Target: a maximum zone-centre phonon frequency without LO shift of 724.38 cm⁻¹, within 20.00 cm⁻¹, among 13 crystals of space group P3m1. Each candidate is calculated in turn using PET-MAD-S 1.6 in UPET. The mean nearest-neighbour distance of each candidate, from earlier calculations, is listed below.

```
candidate,mean nearest-neighbour distance (Å)
CdPb2Te2Se,2.91
YAlInN3,2.24
TiAl2Cu,2.65
Ta2VCN2,2.17
TaWMoP3,2.47
Zn2CdTe2Se,2.59
MgZnPbS3,2.66
HgPbTeSe,2.85
Si5PbC6,1.91
La2Au2GePb,2.90
HgSnPN,2.23
GaCuS2,2.24
ScAl2BAs4,2.34
```

Earlier results for crystals of space group P3m1 show that those with a larger mean nearest-neighbour distance mostly have a lower maximum zone-centre phonon frequency without LO shift, which guides the choice.

1. A first calculation, for ScAl2BAs4, gives 600.21 cm⁻¹.
2. As the value is below the target, Ta2VCN2 is chosen next for its smaller mean nearest-neighbour distance of 2.17 Å. It yields 719.39 cm⁻¹.

The search ends with this crystal, which meets the target after two runs.